**Search among crystals of space group P-3m1 for a given volume per atom**

Sought: a crystal, out of 15 crystals of space group P-3m1, whose volume per atom is within 0.6 Å³ of 14.3 Å³. Method: PBE+D3(BJ). Program: GPAW. One candidate per run.

Known mean atomic mass of the candidates:

```
candidate   mean atomic mass (u)
Nb2CS2                        52
W2SeS3                        90
Sn3Se4S2                      82
SnTeS                         93
HfSnS4                        71
ZrHf2NbTe8                   130
ZrHf2S6                       71
CaMg2Bi2                     101
HfSn3S8                       66
Bi2Te                        182
AsSe                          77
Ti3TaS8                       48
Pt2SnTe6                     142
NbSn2S6                       58
Al3Cu                         36
```

Trend for crystals of space group P-3m1 from earlier results: higher mean atomic mass, mostly larger volume per atom. The search follows this trend. First, Bi2Te is calculated, giving 33.3 Å³. Since the result exceeds the target, the search turns to Al3Cu, whose mean atomic mass is lower, at 36 u. Its result is 14.5 Å³. This is within the tolerance of the target, so this crystal is the one sought.